Calculations with PBEsol in VASP 6.6.1 were used to find the strain along [111] under uniaxial stress at which BaTiO3 (cubic perovskite) has a volume per atom of 12.86 Å³, within 0.02 Å³. No runs can be made at settings other than -3, -1.5, 0, +1.5 and +3 %.

First, a run at 0 % was made, giving 12.65 Å³. So far the value is too low. The next setting, +3 %, was picked on the side indicated by the fact that stretching a crystal usually gives it more volume, and it gave 12.87 Å³.

The target of 12.86 Å³ is met within the tolerance, so no further runs were needed. Exactly 12.86 Å³ would be obtained at about +2.86 %, as estimated by interpolation between the runs.